**Finding a crystal with a chosen effective electron mass among crystals of three elements**

Among 8 crystals of three elements, one with an effective electron mass of 0.48 mₑ (tolerance 0.04 mₑ) is sought. Candidates are calculated one after the other with MS2 in VASP 6.6.1. Structural relaxation had been done separately, with PBEsol, prior to the calculations reported here.

Previous calculations have established the band gap of each candidate. These values are collected here.

```
candidate         band gap (eV)
Lu2Ti2O7 (Fd-3m)            3.0
TlTcO4 (I4_1/a)             2.2
ZnCO3 (R-3c)                4.1
CdCO3 (R-3c)                3.2
TiSiO4 (P6_3mc)             4.5
YInN2 (I4_1/amd)            1.4
Pb2SeS (Fd-3m)              0.3
MgGeN2 (Pna2_1)             3.0
```

The choice of candidates is guided by earlier results for crystals of three elements, in which a larger band gap mostly came with a larger effective electron mass.

The search begins with TiSiO4. Its calculated effective electron mass is 2.98 mₑ. This is too high, so a crystal with a smaller band gap is next: Pb2SeS, whose band gap is 0.3 eV. It gives 0.13 mₑ. The result lies below the target. We therefore move to a larger band gap and calculate YInN2 (1.4 eV), which yields 0.18 mₑ. This is too low, so a crystal with a larger band gap is next: TlTcO4, whose band gap is 2.2 eV. It gives 1.18 mₑ. The search was stopped after four runs. Its rule, together with the values obtained, points to a band gap somewhere between 1.4 eV and 2.2 eV, and no untried candidate lies there. The closest result was the one for YInN2, which gave 0.18 mₑ.